The question is which of 14 crystals that contain magnesium has a shear modulus of 18.0 GPa, within 2.0 GPa. I calculate the shear modulus with SevenNet-0 in SevenNet, one candidate at a time. The table below lists the formation energy of each candidate from earlier calculations.

| candidate | structure | formation energy (eV/atom) |
|---|---|---|
| Mg5CuO6 | C2/m | -2.3374 |
| Mg3Zn2CdS6 | Pm | -1.0706 |
| Mg6Cd2CN | P4/mmm | -0.1032 |
| MgHf2O5 | Cmcm | -3.3600 |
| Mg2TeSe | Pmn2_1 | -1.0553 |
| MgZnCd2S4 | R3m | -0.8585 |
| MgIn2N2F2 | F-43m | -0.9085 |
| Mg2CuAgAs2 | P-4m2 | -0.2982 |
| Mg6ZnS7 | R-3m | -1.2853 |
| YMgIr | Imma | -0.5320 |
| BaCaLiMgZn2 | Pm | -0.1510 |
| MgSc2N2F2 | F-43m | -2.2568 |
| MgZn5Cd2Te8 | P3m1 | -0.5319 |
| MgSnAs2 | R3m | -0.2887 |

Earlier results for crystals that contain magnesium show that those with a higher formation energy mostly have a lower shear modulus. This relation guides the choice among the candidates.

For MgSnAs2, the first candidate, I get 12.7 GPa. Since the result is below the target, I picked a crystal with a lower formation energy: MgZn5Cd2Te8, at -0.5319 eV/atom. It gives 13.0 GPa. The value lies below the target, which points to a lower formation energy. The next candidate is MgZnCd2S4, with -0.8585 eV/atom, and it yields 19.4 GPa. That is within tolerance of the target, so this is the crystal the search was for.